The volume per atom of Mo6SnS8 (R-3) is to reach 18.043 Å³, within 0.020 Å³, by choice of the biaxial strain in the (10-10) plane. Runs use PBEsol in VASP 6.6.1. Runs are possible only at the following settings: -0.8, 0, +0.8 and +1.6 %.

A first run at 0 % yields 17.931 Å³.

The current value is too low. It is known that stretching a crystal usually gives it more volume. The next setting is therefore +1.6 %, giving 18.186 Å³.

Taking the last two runs as a straight line, the target falls at about +0.70 %. The closest setting available, +0.8 %, yields 18.053 Å³.

That is close enough to the target, so the search stops here.